At what biaxial strain in the (0001) plane does the band gap of Li3N (P6/mmm) equal 2.00 eV to within 0.01 eV? This is determined by HSE06 calculations in the unnamed plane-wave code. Structures: relaxed with PBE prior to these calculations. Calculations are available only at the following settings: -1, 0, +1 and +2 %.

At 0 % the calculation yields 1.96 eV. This is too low. A single run does not show the direction of change, so a second run is made at +1 %, giving 1.93 eV. From the last two runs a linear estimate gives about -1.3 %, so the next run is at -1 %, the nearest setting to it. It returns 2.00 eV. The tolerance is met, and no further runs are needed. The search took three runs.